Which strain along [110] under uniaxial stress brings the transverse strain of SrWO4 (I4_1/a) to 0.881 %, within 0.090 %? Calculations with PBEsol, carried out in VASP, settle this. Only the settings -3, -1.5, +1.5 and +3 % can be computed.

The search starts at −1.5 %, where the value is 0.477 %. The current value is too low. Since a crystal that is stretched in one direction usually shrinks across it, the setting should move accordingly. The next run uses −3 %. Its value is 0.925 %. This meets the target of 0.881 % within the tolerance. The search stops after two runs.